For YSc2AlN4 (Cm), the biaxial strain in the (100) plane is varied until the in-plane stress is within 0.600 GPa of −3.436 GPa. The runs use r2SCAN in VASP 6.6.1. The available settings are limited to -1.5, -0.75, +0.75 and +1.5 %.

The first run, at +0.75 %, gives 3.184 GPa.

So far the result is too high. It is known that more stretching needs more tensile stress. This points to −0.75 % as the next setting, and it gives −3.343 GPa.

This run is within the tolerance. No further settings are tried.